For TiMnO3 (R3c), the goal is a mean nearest-neighbour distance of 1.9106 Å within 0.0007 Å, and the biaxial strain in the (0001) plane that gives it is sought through r2SCAN calculations in VASP. Runs are possible at -2.4, -1.6, -0.8 and 0 % only, so the answer has to be one of these settings.

With the setting at -1.6 %, the first result is 1.9056 Å.

The value so far is too low. Since stretching a crystal usually moves its atoms apart, the next setting is -0.8 %, which gives 1.9107 Å. Here the target of 1.9106 Å is met within the tolerance, after two runs in total.